At which biaxial strain in the (11-20) plane does the in-plane stress of Ti2InC (P6_3/mmc) come to 3.2 GPa, within 0.4 GPa? We settle this by calculations with PET-OMAD-S in UPET. Calculations are available only at the following settings: -1.5, -0.75, +0.75 and +1.5 %.

A first calculation at +0.75 % yields 2.0 GPa. The value so far is too low. Since more stretching needs more tensile stress, the next setting to try is +1.5 %, which gives 3.9 GPa. The search ends without a match. The target of 3.2 GPa lies between the results for +0.75 % and +1.5 %, two neighbouring settings, yet neither is close enough. Of the two, +1.5 % comes nearest, with 3.9 GPa. Interpolating linearly between them places the target at roughly +1.22 %.